# Searching crystals of space group P3m1 that contain sulfur for a target minimum direct gap

We searched 13 crystals of space group P3m1 that contain sulfur for one with a minimum direct gap of 1.624 eV, within 0.100 eV. Each candidate was calculated in turn with PBE0@PBE in GPAW. We took the structures from earlier relaxations with PBE. Below, the candidates are listed with their known mean atomic mass.

| candidate | mean atomic mass (u) |
|---|---|
| Zn3CdSe2S2 | 66.33 |
| Mg3CdS4 | 39.20 |
| MgCd2SeS2 | 65.37 |
| Mg2BeSeS2 | 33.45 |
| CaBe2CS | 20.43 |
| CdZnS2 | 60.48 |
| Mg3TeSeS | 51.92 |
| MgCdS2 | 50.21 |
| LiYSO | 35.98 |
| BeCd2SeS2 | 62.82 |
| CdHgS2 | 94.28 |
| Cd2HgSeS2 | 94.75 |
| ZnCdHgS3 | 79.09 |

Among crystals of space group P3m1 that contain sulfur, a higher mean atomic mass mostly goes with a smaller minimum direct gap, according to earlier results. This trend guided the search.

1. We began with ZnCdHgS3, which gives 2.079 eV.
2. To lower the result, we chose CdHgS2, whose mean atomic mass is higher (94.28 u). This gives 1.677 eV.

This crystal meets the target of 1.624 eV, and the search ends.